This section looks for one among 10 crystals that contain platinum with a shear modulus of 28 GPa, within 2 GPa. Candidates are calculated one at a time with SevenNet-0 in SevenNet.

For each candidate, the formation energy is already known from earlier calculations. The following table gives these values.

<table>
<tr><th>candidate</th><th>formation energy (eV/atom)</th></tr>
<tr><td>Co3Pt4Sn4 (P3m1)</td><td>-0.20</td></tr>
<tr><td>Ti4NiPt3Ge4 (P-43m)</td><td>-0.84</td></tr>
<tr><td>Co6PdPtSi8 (R3)</td><td>-0.55</td></tr>
<tr><td>Al2CuPt (Cm)</td><td>-0.64</td></tr>
<tr><td>MnFe3CoNiPt2 (Amm2)</td><td>-0.06</td></tr>
<tr><td>La2GaPt2As (Imm2)</td><td>-1.19</td></tr>
<tr><td>Cr5Ni4Pt (P4/mmm)</td><td>0.02</td></tr>
<tr><td>Fe7CoPt8 (Cmmm)</td><td>-0.18</td></tr>
<tr><td>AlPtMo6 (Pm-3)</td><td>-0.26</td></tr>
<tr><td>Al2CoPtRu2 (P4mm)</td><td>-0.49</td></tr>
</table>

Among crystals that contain platinum, the formation energy and the shear modulus mostly rise together. So a higher formation energy points to a higher shear modulus. This guides the next choice.

1. The search starts with Fe7CoPt8. It gives 59 GPa.
2. The value is too high. So the search moves to a lower formation energy. The next candidate is Al2CuPt (-0.64 eV/atom), which gives 28 GPa.

This crystal is the one sought. The search took two runs.